**Tuning the biaxial strain in the (001) plane to reach a chosen mean nearest-neighbour distance in AlGa3AsP3 (Cm)**

Take AlGa3AsP3 (Cm). We change its biaxial strain in the (001) plane until the mean nearest-neighbour distance is 2.390 Å, within 0.001 Å. The calculations are PET-OMat-S+D3(BJ), done in UPET. The catch is that runs exist for 0, +1, +2 and +3 % and for nothing in between.

Start with 0 %. The value comes out at 2.365 Å. Right now we are too low. From physics, stretching a crystal usually moves its atoms apart. So the next run should use +1 %. That run gives 2.375 Å. The value improved but has not reached the target. So we continue to +3 %, which gives 2.390 Å. This meets the target 2.390 Å within the tolerance. No more runs are needed.